Finding the biaxial strain in the (010) plane that sets the minimum direct gap of NaHO (P2_1/m)

Here the biaxial strain in the (010) plane is varied until the minimum direct gap of NaHO (P2_1/m) lies within 0.01 eV of 3.62 eV. Every run uses r2SCAN and the program Quantum ESPRESSO 7.5. The crystal structures had been relaxed beforehand with PBEsol. The settings at which a run can be made are 0, +0.75, +1.5 and +2.25 %, and none besides.

At 0 % the calculation gives 3.69 eV.

The opening run, at an extreme setting, gave too high a value. That leaves settings on a single side. Next is +0.75 %, with a result of 3.62 eV.

So +0.75 % is the answer, since it gives 3.62 eV. This took two runs.